Finding a crystal with a given maximum zone-centre phonon frequency without LO shift among crystals of four elements

Here we search 8 crystals of four elements for one whose maximum zone-centre phonon frequency without LO shift comes to 286 cm⁻¹ within 20 cm⁻¹. Calculations with SevenNet-l3i5+D3(BJ) in SevenNet are run for one candidate at a time. For each candidate, the volume per atom is known from previous calculations. These values are collected here.

| candidate | structure | volume per atom (Å³) |
|---|---|---|
| Hf2SiSnO8 | I-4m2 | 12.0 |
| GaInSeS | P-6m2 | 25.7 |
| BiSb3Te2Se4 | Pm | 28.2 |
| Bi2Sb2Te5Se | Pm | 31.7 |
| HfTiPb2O6 | Pmm2 | 13.6 |
| NaLiTa2Se6 | R32 | 23.0 |
| SnSb2Te2Se2 | R3m | 28.7 |
| LaTaPb2O6 | C2/m | 15.5 |

Among crystals of four elements, earlier results show that the maximum zone-centre phonon frequency without LO shift is mostly lower when the volume per atom is larger. This guided which candidate we tried.

The calculation for SnSb2Te2Se2, the first candidate, gives 184 cm⁻¹. That lies below the target, so we move to GaInSeS, which has a smaller volume per atom of 25.7 Å³. The calculation gives 289 cm⁻¹. So this is the crystal that was sought, and the search ends at this point.